At which biaxial strain in the (001) plane does the density of YGaN2 (P-4m2) reach 5.49 g/cm³, within 0.01 g/cm³? Calculations with PET-OMAD-S in UPET 0.3.1 should answer this. The available settings are -3, -2, -1 and 0 %, and no others.

The search begins at -1 %, with a result of 5.41 g/cm³. We are too low at the moment. Since stretching a crystal usually lowers its density, -2 % is the sensible next step. It comes out at 5.44 g/cm³. Going by a straight line through the last two results, the target should be near -3.7 %. At -3 %, the nearest setting, we get 5.49 g/cm³. With 5.49 g/cm³ at -3 %, the target is met after three runs.